Among 10 crystals of three elements, one with a volume per atom of 20.8 Å³, within 0.6 Å³, is sought. The volume per atom is calculated for one candidate after another with PET-MAD-S 1.6 in UPET 0.3.1.

Values of the mean atomic mass are known for all candidates and are summarised below.

| candidate | structure | mean atomic mass (u) |
|---|---|---|
| CuScO2 | P6_3/mmc | 35.12 |
| Pb2NCl | R-3m | 115.96 |
| AlIn3P4 | Pmmm | 61.92 |
| GaAgSe2 | I-42d | 83.88 |
| LiY6Sc | P-6m2 | 73.17 |
| Al3In2Sb5 | Imm2 | 91.94 |
| SrSbP | P4/nmm | 80.12 |
| Ta2Nb3P5 | R-3m | 79.55 |
| Al5CuW2 | P4/mmm | 70.77 |
| InAu2Sb | P-6m2 | 157.63 |

Earlier results for crystals of three elements show that a higher mean atomic mass mostly goes with a larger volume per atom. This is used to guide the choice. LiY6Sc is calculated first and yields 30.5 Å³. The value lies above the target. The next candidate, AlIn3P4, has a lower mean atomic mass (61.92 u) and yields 20.4 Å³. With 20.4 Å³, AlIn3P4 lies within the tolerance, and the search is completed after two runs.